# Finding the pressure at which HfCo2Si2 (I4/mmm) reaches a target maximum zone-centre phonon frequency without LO shift

For HfCo2Si2 (I4/mmm), which pressure brings the maximum zone-centre phonon frequency without LO shift to 563.4 cm⁻¹? We accept a result within 1.0 cm⁻¹. Calculations are done with PBEsol, using VASP 6.6.1. Only 0, 2, 4 and 6 GPa can be used as settings.

The search begins at 0 GPa, where the value is 535.9 cm⁻¹. As the first run was made at an end of the range and fell short, there is just one direction left to explore. Trying 4 GPa gives 554.1 cm⁻¹.

A straight line through the last two runs reaches the target at about 6.0 GPa. The nearest available setting is 6 GPa. It gives 562.8 cm⁻¹. This is within the tolerance. The search ends after three runs.